For ZrTa4C5 (R-3m), the strain along [0001] under uniaxial stress was sought at which the volume per atom equals 11.489 Å³ to within 0.006 Å³, using UPET 0.3.1 with PET-MAD-S 1.6. No settings other than 0, +0.8, +1.6 and +2.4 % are accessible in the calculations.

At +2.4 %, the first calculation yielded 11.570 Å³. It is known that stretching a crystal usually gives it more volume. Because the current value is too high, +0.8 % was chosen next, and it yielded 11.503 Å³. This moved towards the target without reaching it. Continuing in the same direction, 0 % gave 11.471 Å³. No setting meets the target. The target of 11.489 Å³ lies between the results for the neighbouring settings 0 % and +0.8 %, but neither is within the tolerance. The closest result, 11.503 Å³, was obtained with +0.8 %. Linear interpolation between the two results reaches the target at about +0.45 %.